The aim is to find which of 12 films with (110) faces has an ionisation energy of 5.70 eV, to within 0.10 eV. The ionisation energy is calculated with HSE06@PBE in GPAW 26.7.0, one candidate at a time. Before these calculations, the crystal structures were relaxed with PBE. The table below gives the band gap of each candidate, taken from earlier calculations.

```
candidate	crystal structure	film	band gap (eV)
ZnS(110)	zinc blende	15.4 Å	3.344
In5Sb3P2(110)	–	12 Å, P at the surface	0.552
Si2N2O(110)	Cmc2_1	4.7 Å	4.776
LiBO2(110)	I-42d	6.0 Å	6.965
GeSiC2(110)	I-42d	6.4 Å, H-capped	3.510
GaSb(110)	–	13 Å, Sb at the surface	0.877
CdTe(110)	–	12 Å, Te at the surface	1.867
SiC(110)	zinc blende	20.1 Å, H-capped	2.471
Ga5Sb3As2(110)	–	11 Å, As at the surface	0.837
GaAgSe2(110)	I-42d	8.6 Å	2.224
LiI(110)	rock salt	6.4 Å	4.080
AlSb(110)	zinc blende	13.2 Å	1.262
```

For films with (110) faces, previous results indicate that the band gap and the ionisation energy tend to rise together, a larger band gap mostly accompanying a higher ionisation energy. The next candidate is chosen with this in mind.

For In5Sb3P2(110), the first candidate, the ionisation energy comes out at 5.02 eV. Since the result falls short of the target, CdTe(110) is chosen next for its larger band gap of 1.867 eV. Its value is 5.70 eV. This is the crystal sought, as its value is close enough to 5.70 eV.